For 9 crystals of space group P-4m2, the density is computed candidate by candidate with HSE06 in VASP until one reaches 3.183 g/cm³ within 0.070 g/cm³. Known values of mean atomic mass for all candidates are as follows.

```
candidate  mean atomic mass (u)
GaAlAs2                    61.6
GaIn3P4                    67.3
GaInP2                     61.6
In2BiSb                   140.1
MgHgSe2                    95.7
LiTlSe2                    92.3
Si3Ge                      39.2
CdHgS2                     94.3
MgHgO2                     64.2
```

The selection is guided by earlier results for crystals of space group P-4m2: in these, mean atomic mass and density mostly increase together.

1. The first candidate, MgHgO2, gives a density of 7.375 g/cm³.
2. Since the result is too high, the next candidate has a lower mean atomic mass. Si3Ge, with 39.2 u, gives 3.143 g/cm³.

This crystal is therefore identified as the one sought, and no further candidates are examined.